The search looked for a c-axis Drude plasma energy of 4.6 eV, within 0.2 eV, among 9 crystals of space group I4/mmm. Each candidate was calculated in turn in the unnamed code at the r2SCAN level. Below, each candidate is listed with its Fermi velocity, taken from earlier calculations.

```
candidate  mean Fermi velocity (×10⁵ m/s)
Ti2Mo                               2.753
AlCuPd2                            10.333
AgAu2                              12.718
Hf2Mo                               3.605
InAu2                              12.335
Nb2Mo                               5.430
V2Mo                                4.011
Au2Pd                               9.809
In                                 16.761
```

In earlier results for crystals of space group I4/mmm, those with a higher Fermi velocity tended to have a higher c-axis Drude plasma energy. Candidates were chosen with this in mind.

1. In was calculated first. Its c-axis Drude plasma energy was 10.8 eV.
2. To bring the value down, Ti2Mo was calculated next, its Fermi velocity being 2.753 ×10⁵ m/s and thus lower. The result was 4.0 eV.
3. A straight line through the last two results put the target at a Fermi velocity of about 3.989 ×10⁵ m/s. Of the remaining candidates, V2Mo came nearest, at 4.011 ×10⁵ m/s, and it gave 6.3 eV.
4. Taking a linear estimate through the two latest results, the target corresponded to a Fermi velocity of about 3.081 ×10⁵ m/s. Hf2Mo came nearest with 3.605 ×10⁵ m/s and gave 4.7 eV.

As this crystal met the target of 4.6 eV, it was taken as the result of the search.